Question: which of 8 crystals that contain indium reaches a bulk modulus of 59.7 GPa, to within 1.0 GPa? Candidates are run one after another with PET-MAD-S 1.6 in UPET 0.3.1. The table below lists the formation energy of each candidate, as found in earlier calculations.

<table>
<tr><th>candidate</th><th>formation energy (eV/atom)</th></tr>
<tr><td>BaZrIn6 (P4/mmm)</td><td>−0.33</td></tr>
<tr><td>Al2In2Se3S3 (C2)</td><td>−0.86</td></tr>
<tr><td>Al2InAsP2 (P3m1)</td><td>−0.56</td></tr>
<tr><td>Al2In2As3P (Pm)</td><td>−0.50</td></tr>
<tr><td>GaIn3Sb2As2 (P3m1)</td><td>−0.28</td></tr>
<tr><td>AlIn4Sb3P2 (R3m)</td><td>−0.25</td></tr>
<tr><td>InSb (rock salt)</td><td>−0.05</td></tr>
<tr><td>YIn2N3 (P-3m1)</td><td>−0.65</td></tr>
</table>

In earlier results for crystals that contain indium, the ones with a higher formation energy have mostly had a lower bulk modulus. We use this to pick the next candidate.

First up is BaZrIn6. Its bulk modulus comes out at 48.7 GPa.

The result is below the target, so the next candidate should have a lower formation energy. Al2InAsP2, with −0.56 eV/atom, comes out at 69.6 GPa.

Going by a linear estimate through the last two results, the target needs a formation energy of about −0.45 eV/atom. Next is Al2In2As3P, closest at −0.50 eV/atom, which gives 63.2 GPa.

No match this time. For the target (59.7 GPa), the results and the selection rule point to a formation energy somewhere between −0.50 eV/atom and −0.33 eV/atom, and none of the candidates left to try lies there. Closest so far: Al2In2As3P, with 63.2 GPa.